To identify a crystal with a mean nearest-neighbour distance of 2.49 Å (tolerance 0.03 Å) among 11 crystals of space group I-4m2 that contain selenium, PBE calculations were run in CP2K for one candidate at a time. Known values of the mean atomic mass for all candidates were as follows.

```
candidate     mean atomic mass (u)
ZnHg2SeS2                   101.61
TiSeSN2                      37.38
Zn3Se2S                      64.36
HfSeSN2                      63.51
Sc2GeTe2Se2                  82.24
Zn4CdSe5                     76.88
GeSb2Te2Se2                 104.18
ZrSeSN2                      46.05
Cd5Se3S2                     86.31
Y2TeSe2                      92.67
ScGeSbTe2Se2                 93.21
```

Among crystals of space group I-4m2 that contain selenium, earlier results showed that the mean nearest-neighbour distance was mostly larger where the mean atomic mass was higher, and candidates were chosen accordingly.

1. The search began with Cd5Se3S2, which gave 2.62 Å.
2. As the last result was too high, the search moved to a lower mean atomic mass and took Zn4CdSe5 (76.88 u), giving 2.51 Å.

This matched the target of 2.49 Å within the tolerance, so this crystal was the one being looked for.